Search over share of La replaced by Y for a target Young's modulus of KLaTe2 (R-3m)

Search over share of La replaced by Y for KLaTe2 (R-3m). Target Young's modulus: 32.5 GPa within 0.8 GPa. Each run is a PET-OMAD-S calculation in UPET. The choice is limited to 0, 33.3, 66.7 and 100 %. Runs at other settings are not possible.

Run 1, at 0 %: 27.9 GPa.

An extreme setting was used for the first run. The value it gave was too low. The search can only move one way from there. 33.3 % came next. It gave 32.4 GPa. This lies within the tolerance. The search ends.